Question: at which strain along [111] under uniaxial stress does the density of GaN (zinc blende) reach 5.852 g/cm³, within 0.009 g/cm³? Answered by calculations with PBE in VASP 6.6.1. Only the settings -1.5, 0, +1.5 and +3 % are available for calculation.

At 0 %, the first run gives 5.907 g/cm³. The value is too high. Given that stretching a crystal usually lowers its density, the appropriate next setting is +3 %. The run with +3 % gives 5.787 g/cm³. A straight line through the last two runs reaches the target at about +1.4 %. The nearest available setting is +1.5 %, which gives 5.848 g/cm³. The target is 5.852 g/cm³, and this result is within the tolerance. Total: three runs.